## Finding the biaxial strain in the (001) plane that gives Cd2SeSO8 (Amm2) the minimum direct gap we want

We run GPAW 26.7.0 with GLLB-SC on Cd2SeSO8 (Amm2) and change the biaxial strain in the (001) plane until the minimum direct gap lands on 4.539 eV, within 0.008 eV. The geometry comes from another method: we relax each crystal structure with PBE before computing anything else. We can only run calculations at -1.6, -0.8, 0, +0.8 and +1.6 %, so those are the settings we have to work with.

The first run, at +0.8 %, gives 4.514 eV. We need a higher value but can't tell the direction from one run, so we check 0 %. It gives 4.555 eV. Between 0 % and +0.8 % there is no other setting, and the target of 4.539 eV lies between their results. Neither is within the tolerance, so we report the closer one, 0 %, with 4.555 eV. Linear interpolation puts the target at about +0.31 %.